Among 9 point defects in crystals that contain carbon, one is sought whose change in volume per atom equals 3.0 % to within 0.1 %. Calculations with SevenNet-0 in SevenNet are made for a single candidate at a time. Earlier calculations give the following values of distance to the site's neighbours for the candidates.

| candidate | crystal structure | defect | mean distance to neighbours (Å) |
|---|---|---|---|
| Si3GeSn2C4 | R3m | As-doped, cell of 30 atoms | 2.4768 |
| TiTa3C4 | C2/m | 25% S | 2.5226 |
| Zr6CN5 | Cmmm | 10% O | 2.3878 |
| Nb4VC2N3 | P-6m2 | Ti-doped, cell of 40 atoms | 2.1500 |
| SiGe5Sn3C9 | P31m | Bi-doped, cell of 36 atoms | 2.2097 |
| Ti5CN4 | R-3m | 8.33% O | 2.1280 |
| Nb3V2CN4 | Amm2 | 12.5% B | 2.2877 |
| Si3C5 | P-43m | Al-doped, cell of 64 atoms | 1.8302 |
| Nb3CN2 | P-6m2 | Mo-doped, cell of 24 atoms | 2.2523 |

For point defects in crystals that contain carbon, previous results indicate that the change in volume per atom is mostly larger where the distance to the site's neighbours is larger, and the search makes use of this. Starting with Zr6CN5 with 10% O gives a change in volume per atom of 0.3 %. Since the result is below the target, TiTa3C4 with 25% S is chosen next for its larger distance to the site's neighbours of 2.5226 Å. Its result is 11.4 %. Drawing a straight line through the two latest results gives a distance to the site's neighbours of about 2.4206 Å. As-doped Si3GeSn2C4, with 2.4768 Å, is the nearest of those remaining and gives 3.0 %. This meets the target of 3.0 % to within tolerance, and the search among the crystals ends.